### Finding the strain along [001] under uniaxial stress that gives AlF3 (ReO3 type) a chosen band gap

Task: find the strain along [001] under uniaxial stress that brings the band gap of AlF3 (ReO3 type) to 7.224 eV. The result may deviate by 0.020 eV. We compute with PBEsol in Quantum ESPRESSO. Only the following settings can be computed: -1.5, 0, +1.5 and +3 %.

The search begins at 0 %. This gives 7.489 eV. Too high. A single run cannot show the direction. The next run is at -1.5 %. It yields 7.547 eV. The last step went the wrong way. So the next run is at +3 %, on the other side. It gives 7.226 eV. The result is close enough to 7.224 eV. No further run is needed.